For Ta3N5 (Imm2), the biaxial strain in the (001) plane is to be found at which the volume per atom equals 11.7 Å³ within 0.1 Å³. Runs are made with LDA in VASP 6.6.1. Calculations are available only at the settings -3, -1.5, 0, +1.5 and +3 %.

The initial run is carried out at 0 % and gives 11.2 Å³. So far the value is too low. It is known that stretching a crystal usually gives it more volume, and the search is therefore moved to +3 %, where 11.7 Å³ results. The result agrees with the target, 11.7 Å³, to within the tolerance. The search is therefore stopped.